## Search over share of As replaced by S for a wanted lattice parameter a in ScAlAs2 (R-3m)

At which share of As replaced by S does the lattice parameter a of ScAlAs2 (R-3m) reach 3.788 Å, within 0.002 Å? Answered by MACE-MPA-0 calculations in MACE 0.3.16. Runs are possible only at 0, 7.14, 12.5 and 25 %.

Run 1, at 25 %, gives 3.746 Å.

Value too low at the extreme setting of the first run. That leaves settings on one side only. Next: 12.5 %, giving 3.771 Å.

A straight line through the last two results points to about 4.0 %. 7.14 % is the nearest setting and gives 3.776 Å.

Right direction, not far enough. Next 0 %: 3.787 Å.

The target of 3.788 Å is met within tolerance, so the search stops here.

All runs above are tabulated here in order of execution.

```
share replaced (%)  a (Å)
25                  3.746
12.5                3.771
7.14                3.776
0                   3.787
```